We sought the pressure at which the density of states near the Fermi level of MnS (rock salt) reached 0.66 states/eV per atom to within 0.01 states/eV per atom, using LDA calculations in FLEUR MaX-R8.1. Structural relaxation had been done separately, with PBE. Only the settings 0, 3, 6 and 12 GPa were accessible to the calculations.

Starting at 6 GPa, we obtained 0.75 states/eV per atom. Too high, with no direction known from one run: the next run was at 12 GPa and gave 0.82 states/eV per atom. A linear estimate from the last two runs put the target near -1.7 GPa, so we ran at 0 GPa, the closest setting available. It gave 0.66 states/eV per atom. That result lay close enough to the target of 0.66 states/eV per atom, so no further runs were made.